B2SbAs (P-4m2): choice of biaxial strain in the (100) plane for a target density

The target is a density of 5.468 g/cm³ for B2SbAs (P-4m2), with a tolerance of 0.020 g/cm³. The setting varied is biaxial strain in the (100) plane. Each run is a PET-OMat-S calculation in UPET. The settings that can be computed are 0, +1, +2 and +3 %.

Starting at +2 % gives a value of 5.428 g/cm³. So far the result is too low. Since stretching a crystal usually lowers its density, the search moves to 0 %. The value there is 5.612 g/cm³. One result at 0 % and one at +2 % lie on either side of the target. The next run is at +1 %, in between. It gives 5.521 g/cm³. +1 % and +2 % are neighbouring settings. The target of 5.468 g/cm³ lies between their results. Neither result is within the tolerance. The closer one is +2 %, with 5.428 g/cm³. A straight line between the two results reaches 5.468 g/cm³ at about +1.6 %.

The complete set of runs is tabulated here in sequence.

```
strain (%)  density (g/cm³)
2                     5.428
0                     5.612
1                     5.521
```